### Which of the films with (10-10) faces has the wanted surface energy

The target is a surface energy of 2.517 J/m², within 0.090 J/m². There are 11 films with (10-10) faces to choose from. Candidates are calculated one by one, using PET-OMat-S in UPET.

Each candidate's mean nearest-neighbour distance comes from an earlier calculation. The table gathers these values.

```
candidate,crystal structure,film,mean nearest-neighbour distance (Å)
TaNb2N3(10-10),P-62m,8.9 Å,2.13
TaC(10-10),P6_3mc,14.7 Å,2.06
GaInO3(10-10),P6_3/mmc,8.6 Å,1.99
MnTe(10-10),NiAs type,7.3 Å,2.76
Na3LiI4(10-10),R-3m,5.2 Å,2.96
VMoAs2(10-10),P-3m1,11.4 Å,2.48
Nb2Al3Ni(10-10),P6_3/mmc,13.3 Å,2.58
TiMoC2(10-10),R-3m,4.4 Å,2.00
Na3P(10-10),P6_3/mmc,4.3 Å,2.67
Nb2CN(10-10),R-3m,4.5 Å,2.04
SiGe5C6(10-10),P31m,14.3 Å,1.76
```

Earlier results cover films with (10-10) faces. In them, the surface energy is mostly lower where the mean nearest-neighbour distance is larger. This helps decide which candidate to try.

First comes TiMoC2(10-10). Its result is 3.192 J/m². The value is too high. The next crystal, TaNb2N3(10-10), has a larger mean nearest-neighbour distance: 2.13 Å. It gives 2.273 J/m². A linear estimate from the last two results gives a mean nearest-neighbour distance of about 2.10 Å. TaC(10-10) is nearest among those left. Its mean nearest-neighbour distance is 2.06 Å, and it gives 1.807 J/m². The result for TaC(10-10) moved away from the target. This goes against the rule of thumb. So the mean nearest-neighbour distance is not all that counts. The search goes on. Because the result is too low, Nb2CN(10-10) is calculated next. Its mean nearest-neighbour distance of 2.04 Å is smaller, and it yields 2.530 J/m². The search ends here. This crystal is the one sought.